This protocol describes a search for the strain along [0001] under uniaxial stress at which the volume per atom of AlSb (wurtzite) equals 29.96 Å³ within 0.02 Å³. All runs use PET-OMat-S in UPET. For this question, only the settings -2.25, -1.5, -0.75 and 0 % are open to us in the runs.

The starting point is 0 %, with a result of 30.24 Å³. Known from physics: stretching a crystal usually gives it more volume. With the current value too high, the search moves to -0.75 % and obtains 30.09 Å³. The last two runs, joined by a straight line, point to roughly -1.40 %. At -1.5 %, the nearest setting available, the result is 29.96 Å³. The result is within the tolerance, which completes the search. In total we made three runs.